# Finding a crystal among crystals with the rock-salt structure that has the wanted density

We looked for a crystal with a density of 2.87 g/cm³, give or take 0.30 g/cm³, among 11 crystals with the rock-salt structure. Candidates were calculated one by one with HSE06 in VASP. The mean atomic mass is already known for every candidate and is listed below.

```
candidate  mean atomic mass (u)
NaCl                       29.2
InSb                      118.3
CaO                        28.0
PbSe                      143.1
InP                        72.9
InPd                      110.6
InAs                       94.9
NaH                        12.0
TlBi                      206.7
TiC                        29.9
SrO                        51.8
```

Since earlier results for crystals with the rock-salt structure show a higher mean atomic mass mostly going with a higher density, the search follows that pattern when choosing candidates.

We start with InP, which gives 5.87 g/cm³.

That is too high, so next comes a crystal with a lower mean atomic mass: NaH, at 12.0 u. It gives 1.43 g/cm³.

A straight line through the last two results puts the target at a mean atomic mass of about 31.8 u. Of the crystals left, TiC comes nearest (29.9 u) and gives 4.98 g/cm³.

The last two results, joined by a straight line, point to a mean atomic mass near 19.3 u. Of the remaining crystals, CaO fits best (28.0 u). Its result is 3.35 g/cm³.

We stopped here without finding a suitable crystal. Judging by the data collected and the rule that guided the choices, a mean atomic mass from 12.0 u to 28.0 u is what's needed. None of the candidates not yet computed sits in that window. The best we got was 3.35 g/cm³, for CaO.